This search varies the share of Ni replaced by Al for Ni6SiGe (P4/mmm) until its lattice parameter a comes within 0.009 Å of 3.521 Å. Each run uses PBEsol in VASP 6.6.1. Runs are possible only at 0, 4.17, 8.33 and 16.67 %.

Starting at 8.33 %, the calculation returns 3.570 Å. The value lies above the target, and a single point gives no direction. We therefore try 0 % and get 3.494 Å. The last two runs, joined by a straight line, point to about 3.0 %. The next run, at 4.17 %, the nearest available setting, gives 3.524 Å. The result is close enough to the target of 3.521 Å. The search stops here.